# Finding the biaxial strain in the (0001) plane at which CrAl5 (P6_322) reaches a target strain normal to the plane

We look for the biaxial strain in the (0001) plane at which CrAl5 (P6_322) has a strain normal to the plane of 0.512 %. A difference of 0.060 % is allowed. The runs use PBE in VASP. The choice is limited to -1.5, -0.75, +0.75 and +1.5 %. A run at a setting in between is not possible.

We start at -1.5 %. The result is 0.636 %. The last run gives a value that is too high. The next setting follows from the fact that a crystal that is stretched in a plane usually gets thinner across it. It is +0.75 %, and it gives -0.326 %. The runs at -1.5 % and +0.75 % bracket the target. The next run is at -0.75 %, in between. The result is 0.317 %. No setting meets the target. The target of 0.512 % lies between the results for -1.5 % and -0.75 %, which are neighbours. Neither result is within the tolerance. The closest is -1.5 %, with 0.636 %. A straight line between the two results reaches 0.512 % at about -1.21 %.